This search goes through 12 crystals with the zinc-blende structure to find one with a band gap of 5.64 eV within 0.20 eV. Candidates are calculated one by one using LAK in VASP 6.6.1. Structure relaxation was done beforehand, using PBEsol. The table below lists the mean atomic mass of each candidate, which is already known.

```
candidate  mean atomic mass (u)
SiGe                       50.4
BP                         20.9
BeTe                       68.3
InSb                      118.3
TiC                        29.9
AlN                        20.5
ZnS                        48.7
GaAs                       72.3
BAs                        42.9
CdTe                      120.0
BN                         12.4
InBi                      161.9
```

Among crystals with the zinc-blende structure, a higher mean atomic mass mostly goes with a smaller band gap, according to earlier results. That helps us decide which candidate to try.

1. The search begins with TiC. Its band gap is 0.86 eV.
2. We are below the target. The next crystal, BN, has a lower mean atomic mass (12.4 u) and gives 5.50 eV.

Its value is close enough to 5.64 eV, which makes it the crystal we wanted. The search took two runs.